The task is to find, among 13 crystals that contain indium, a crystal whose maximum zone-centre phonon frequency without LO shift is 350 cm⁻¹ within 20 cm⁻¹. Each candidate is calculated in turn with PET-OMat-S, using UPET 0.3.1. Earlier calculations give the volume per atom of each candidate:

```
candidate       structure  volume per atom (Å³)
Ga2InSbP2            Imm2                  25.4
In4BiSbP2            Pmm2                  32.1
Ga4In3P7              R3m                  23.2
InCuB2C2            P-3m1                  10.6
In2SbAs              P3m1                  33.1
Al2GaInSb4          P-4m2                  31.7
Sr3Zr3In2C2         P-4m2                  24.1
In7Pd2Sn3            P3m1                  26.3
ScAl2InN4             R3m                  10.3
AlInBiAs             Pmm2                  31.3
AlIn4Sb2N3            R3m                  20.6
In2BP3              I-4m2                  20.7
NbInPt       half-Heusler                  20.7
```

Among crystals that contain indium, a larger volume per atom mostly goes with a lower maximum zone-centre phonon frequency without LO shift, as earlier results show. The search uses this to pick candidates.

1. The first candidate is AlInBiAs, with a maximum zone-centre phonon frequency without LO shift of 293 cm⁻¹.
2. The result is too low. With a smaller volume per atom of 26.3 Å³, In7Pd2Sn3 is next and gives 144 cm⁻¹.
3. For In7Pd2Sn3, the result lies further from the target than before. This shows that the volume per atom does not determine everything. As the value is below the target, AlIn4Sb2N3 is chosen next for its smaller volume per atom of 20.6 Å³. It yields 726 cm⁻¹.
4. A straight line through the last two results puts the target at a volume per atom of about 24.3 Å³. Of the remaining candidates, Sr3Zr3In2C2 comes nearest, at 24.1 Å³, and gives 539 cm⁻¹.
5. Joining the last two results by a straight line gives a volume per atom of about 27.6 Å³. Among those left, Ga2InSbP2, at 25.4 Å³, is nearest. Its result is 337 cm⁻¹.

The match is within the tolerance, so the search over crystals is complete.